Runs with PBEsol in VASP 6.6.1 are to find the share of Ge replaced by Sn at which the Grüneisen parameter of Mg2Ge (antifluorite) is 1.386, within 0.005. Runs are possible only at 0, 25, 50, 75 and 100 %.

First run at 0 %: 1.375. Too low at the first run, which used the outermost setting. The next run therefore uses 50 % and gives 1.417. Since the target falls between 0 % and 50 %, 25 % is tried. It gives 1.387. This is within tolerance, and the search ends after three runs. Interpolated between the runs, the setting for exactly 1.386 is about 22.9 %.